The aim is to find the share of Sn replaced by Ge that brings the volume per atom of SiSnC2 (R3m) to 12.524 Å³ within 0.100 Å³, using PBEsol calculations performed in VASP. The available runs are restricted to the settings 0, 25, 50, 75 and 100 %.

The initial run is made at 100 % and gives 11.108 Å³. Because the initial run was made at the extreme setting and its value was too low, the search could continue in one direction only. At 50 % the value is 12.064 Å³. Drawing a straight line through the two most recent results gives about 26 % for the target. The run at 25 %, the nearest available setting, gives 12.554 Å³. This lies within the tolerance, and the search is complete after three runs.